# On the strain along [0001] under uniaxial stress required for a given isotopically pure lattice thermal conductivity at 300 K of LiAlO2 (R-3m)

The question considered here is which strain along [0001] under uniaxial stress gives LiAlO2 (R-3m) an isotopically pure lattice thermal conductivity at 300 K of 23.0 W/(m K), to within 0.4 W/(m K). It is answered with PET-OMat-S calculations carried out in UPET. The set of settings at which calculations were possible is limited to -4.5, -3, -1.5 and 0 %.

Calculated at 0 %, the value is 18.9 W/(m K). A value that is too low at an extreme setting leaves only one direction open. Accordingly, -1.5 % was examined next, and it gave 20.5 W/(m K). A straight line through the preceding two runs meets the target at approximately -3.8 %. Since -4.5 % is the nearest setting available, the calculation is made there, giving 26.1 W/(m K). On a linear estimate from the last two points, the target should be reached at roughly -2.8 %. At -3 %, the nearest setting available, the calculation gives 23.2 W/(m K). This value meets the target of 23.0 W/(m K) within the tolerance, so no further runs are required.